At which share of As replaced by P does the formation energy of Al4SbAs3 (Amm2) come to −0.3987 eV/atom, within a tolerance of 0.0030 eV/atom? To answer this, a series of PBE calculations was run in VASP 6.6.1. Calculations are available only at 0, 33.3, 66.7 and 100 %, so the answer can be given only in terms of these settings.

At 66.7 %, the initial run produces −0.4218 eV/atom.

The result falls short of the target, and because one run gives no indication of direction, a second run at 0 % is needed. It returns −0.3767 eV/atom.

Drawing a straight line through the two most recent runs places the target at roughly 33 %, so the next run is made at the nearest available setting, 33.3 %, and gives −0.3967 eV/atom.

This falls within the tolerance around the target of −0.3987 eV/atom, so the search closes after three runs.